**How to find the share of Al replaced by Li that gives CaAl2 (cubic Laves) a wanted lattice parameter a**

We want to find the share of Al replaced by Li at which CaAl2 (cubic Laves) has a lattice parameter a of 5.70 Å, allowing 0.03 Å either way. Each run is a calculation with PBEsol in SIESTA. Runs are available at 0, 25, 62.5 and 100 % and at no other settings.

A first calculation at 100 % yields 6.13 Å. The value from the first run, made at the end of the range, is too high. The remaining settings all lie on one side, so 25 % comes next. It yields 5.65 Å.

With the target between the runs at 25 % and 100 %, the natural next step is 62.5 %. There we obtain 5.78 Å. This search does not succeed. The neighbouring settings 25 % and 62.5 % give results on either side of the target of 5.70 Å, but both are outside the tolerance. The closer result belongs to 25 %, at 5.65 Å. Joining the two results with a straight line, we would expect the target at about 39 %.